## A search over the biaxial strain in the (10-10) plane for the strain normal to the plane of InCuO2 (R-3m)

This section determines the biaxial strain in the (10-10) plane for which InCuO2 (R-3m) attains a strain normal to the plane of −1.5 %, to within 0.2 %, using PET-MAD-S 1.6 calculations in UPET. The calculations are possible at the settings -1.6, -0.8, +0.8 and +1.6 % and at no others.

The search begins at −0.8 %, where the result is 0.9 %. So far the value is too high. Since a crystal that is stretched in a plane usually gets thinner across it, the next setting should lie on the side that corrects this, and +1.6 % was chosen. It gave −1.6 %. This result lies close enough to the target, so no further runs are needed.